### Tuning the mean nearest-neighbour distance of SiC (R3m): a search over biaxial strain in the (10-10) plane

This entry records a search for the biaxial strain in the (10-10) plane that brings the mean nearest-neighbour distance of SiC (R3m) to 1.900 Å, with a tolerance of 0.001 Å. Each run uses PET-OMat-S in UPET. The settings open to calculation are limited to -0.8, 0, +0.8 and +1.6 %.

The search begins at −0.8 %, which gives 1.884 Å. At this stage the result is too low. It is known that stretching a crystal usually moves its atoms apart, so the search moved to 0 %, which gave 1.895 Å.

The last step went the right way but not far enough, so the next run is at +0.8 %. It gives 1.897 Å. On a linear estimate from the two latest runs, the target lies near +2.00 %. The nearest setting is +1.6 %, giving 1.900 Å. The result is within the tolerance, and no further runs are needed.